The task is to find which of 13 crystals that contain chlorine reaches a minimum direct gap of 6.68 eV ±0.20 eV. Candidates are run one by one with HSE06@PBE in GPAW 26.7.0. Relaxation was done separately, with PBE.

For all candidates the mean atomic mass is known already:

| candidate | structure | mean atomic mass (u) |
|---|---|---|
| CdPb2Cl6 | I4/mmm | 82.17 |
| ZnCl2 | I-42d | 45.43 |
| YClO | P4/nmm | 46.79 |
| LuY2ClO4 | P4/mmm | 56.53 |
| Cs3La3Si2Cl4 | Cc | 84.45 |
| CsPbI2Cl | P4/mmm | 125.87 |
| Cs2GaAgCl6 | P-3m1 | 65.61 |
| CsAu2Cl3 | Cmcm | 105.53 |
| ZnSnCl6 | R-3 | 49.60 |
| Cs2SrPbCl6 | P4/mmm | 77.33 |
| Li2BrCl | P4/mmm | 32.31 |
| Li6BrClO2 | P4/mmm | 18.90 |
| BaCdCl2F2 | R-3m | 59.77 |

The choice uses a trend from earlier results for crystals that contain chlorine: where the mean atomic mass is higher, the minimum direct gap is mostly smaller.

1. I started with BaCdCl2F2. Its minimum direct gap comes out as 5.08 eV.
2. Fell short. Next, Li2BrCl, whose mean atomic mass is lower at 32.31 u, gives 6.66 eV.

This crystal fits, so the search stops.